# Screening sheets that contain germanium for a target ionisation energy

Using PBEsol in GPAW 26.7.0, candidates from 9 sheets that contain germanium are calculated in turn to find an ionisation energy of 7.639 eV, within 0.080 eV. From earlier calculations, band gap for each candidate is as follows.

\begin{tabular}{lr}
\hline
candidate & band gap (eV) \\
\hline
GeBr2 & 2.218 \\
Ge3SnC4 & 2.076 \\
GeSnC2 & 1.715 \\
Ge2IBr3 & 2.000 \\
Si3Ge2SnP6 & 1.483 \\
Ge4TeSe3 & 0.800 \\
CdGeCl6 & 2.658 \\
Ge4Se3S & 0.925 \\
GeSnSb4S8 & 0.408 \\
\hline
\end{tabular}

For sheets that contain germanium, earlier calculations found a higher ionisation energy mostly where the band gap is larger. The next candidate is picked on that basis.

First candidate: Ge4Se3S, with an ionisation energy of 4.350 eV.

That is below the target, so the next candidate should have a larger band gap: GeBr2, whose band gap is 2.218 eV. It gives 6.370 eV.

Since the value is too low, CdGeCl6 is tried next for its larger band gap of 2.658 eV. It gives 7.661 eV.

Close enough to 7.639 eV, so this crystal is the one looked for.